## Finding the pressure that gives BaAl4 (I4/mmm) a chosen lattice parameter c

The question here is which pressure sets the lattice parameter c of BaAl4 (I4/mmm) to 11.3456 Å, within 0.0100 Å, and we answer it with PET-OMat-S calculations in UPET 0.3.1. Calculations are possible at 0, 1, 2 and 4 GPa and at no intermediate or further settings.

Our first run uses 0 GPa and returns 11.4247 Å. The value so far is too high. Since pressure usually shortens the lattice parameters, the next run moves to 2 GPa, which gives 11.3208 Å. Since the results at 0 GPa and 2 GPa bracket the target, the next run is at 1 GPa, between the two. It gives 11.3724 Å. Since 1 GPa and 2 GPa are adjacent settings whose results lie on either side of 11.3456 Å, and neither lies within the tolerance, the search stops here. It reports 2 GPa as the closest, with 11.3208 Å, and estimates from a straight line that the target corresponds to about 1.5 GPa.